Which of 9 crystals that contain magnesium has a longitudinal speed of sound of 2.740 km/s, within 0.200 km/s? The longitudinal speed of sound is calculated for one candidate at a time with SevenNet-0+D3(BJ) in SevenNet 0.13.0. Before choosing, we collect what is already known. Earlier calculations provide the mean nearest-neighbour distance for each candidate:

<table>
<tr><th>candidate</th><th>structure</th><th>mean nearest-neighbour distance (Å)</th></tr>
<tr><td>Mg4SiSnO8</td><td>F-43m</td><td>1.877</td></tr>
<tr><td>Mg4Hf2SiSnN8</td><td>P1</td><td>1.964</td></tr>
<tr><td>Mg2Zn2CdO5</td><td>R3m</td><td>1.999</td></tr>
<tr><td>Mg2ZnCd2HgO6</td><td>Cm</td><td>2.039</td></tr>
<tr><td>MgCdHg2Te4</td><td>Pc</td><td>2.802</td></tr>
<tr><td>Mg4ZnCdO6</td><td>P2/m</td><td>2.121</td></tr>
<tr><td>BaMgAg2P2O8</td><td>P-3m1</td><td>1.812</td></tr>
<tr><td>MgZnSi2O6</td><td>R3</td><td>1.815</td></tr>
<tr><td>MgHgTe2</td><td>P3m1</td><td>2.790</td></tr>
</table>

To decide which candidate to try, we use what is known about crystals that contain magnesium. Earlier results show that those with a larger mean nearest-neighbour distance mostly have a lower longitudinal speed of sound. Starting with BaMgAg2P2O8, we obtain 5.146 km/s. The result is above the target. The next choice is a crystal with a larger mean nearest-neighbour distance: Mg4ZnCdO6, at 2.121 Å. It gives 6.993 km/s. Against the expected tendency, Mg4ZnCdO6 moved the result away from the target. The mean nearest-neighbour distance alone does not determine the outcome. The search goes on. To lower the result, we choose a larger mean nearest-neighbour distance. The candidate MgCdHg2Te4 (2.802 Å) gives 2.796 km/s. This matches the target of 2.740 km/s within the tolerance, so this crystal is the one we are looking for.